To find the biaxial strain in the (001) plane that brings the net spin moment per atom of MnAlGe (P4/nmm) to 0.993 μB (within 0.004 μB), I ran a series of HSE06 calculations with the unnamed code. The crystal structures were relaxed beforehand with PBEsol, not with the method used for these values. You can't pick an arbitrary value here. Runs are possible only at -2.25, -1.5, -0.75 and 0 %.

Starting at 0 %, the run gives 1.042 μB. Too high on the first try, and that try was already at one end of the range. So the remaining candidates all lie on one side, and the next run uses -0.75 %, giving 1.016 μB.

Fitting a straight line to the last two runs suggests -1.41 %. The closest setting on offer is -1.5 %, and the result is 0.991 μB. That meets the target within the tolerance, and the search ends here.